I have 8 crystals of space group P3_121 to choose from and want one with a band gap of 5.64 eV, within 0.20 eV. The band gap is calculated with PBE in Quantum ESPRESSO, candidate by candidate. I start from the volume per atom of each candidate, known from earlier calculations:

| candidate | volume per atom (Å³) |
|---|---|
| CO2 | 7.38 |
| AlPO4 | 13.72 |
| GaBiO4 | 16.86 |
| BeF2 | 12.12 |
| GeO2 | 14.38 |
| TiO2 | 20.11 |
| SiO2 | 13.36 |
| SnO2 | 18.30 |

Earlier results on crystals of space group P3_121 link a larger volume per atom to a smaller band gap in most cases, and I rely on that when picking candidates.

My first calculation is for CO2, and it gives 6.13 eV.

The result lies above the target. Next I take BeF2, with a larger volume per atom of 12.12 Å³, and obtain 8.22 eV.

Contrary to the rule of thumb, BeF2 takes the value further from the target. Evidently the volume per atom does not decide everything, and I continue. Since the value is too high, I choose a crystal with a larger volume per atom, namely GaBiO4 at 16.86 Å³. Its result is 1.00 eV.

From the last two results, a straight line suggests a volume per atom near 13.81 Å³. I take AlPO4, the nearest of those left at 13.72 Å³, and obtain 5.60 eV.

With this crystal I have found the one with 5.64 eV, after four runs in all.